The question is which of 10 crystals of three elements has a band gap of 1.168 eV, within 0.200 eV. The band gap is calculated for one candidate at a time with mBJ in VASP 6.6.1. The calculations were done on structures that had previously been relaxed with r2SCAN. The mean atomic mass is already known for each candidate and is listed below.

```
candidate  structure  mean atomic mass (u)
YAlO3           R-3c                    33
Cd4TeSe3       P-43m                   102
Rb3TaO8        I-42m                    47
BiOF            Pbcm                    81
Cd2Pb3Se5       C2/m                   124
TaAlO4          P2_1                    45
Ga5InN6           R3                    46
LiNbO2      P6_3/mmc                    33
SiGeO4            P2                    27
BeSiN2         I-42d                    16
```

For crystals of three elements, earlier results indicate that the band gap is mostly smaller when the mean atomic mass is higher. This trend was applied when selecting candidates.

YAlO3 is calculated first, and its band gap comes out as 6.099 eV. The value lies above the target, and a candidate with a higher mean atomic mass is taken: Cd2Pb3Se5 (124 u), which gives 1.150 eV. Since the result lies within the tolerance of the target, the search among the crystals is ended here, after two runs.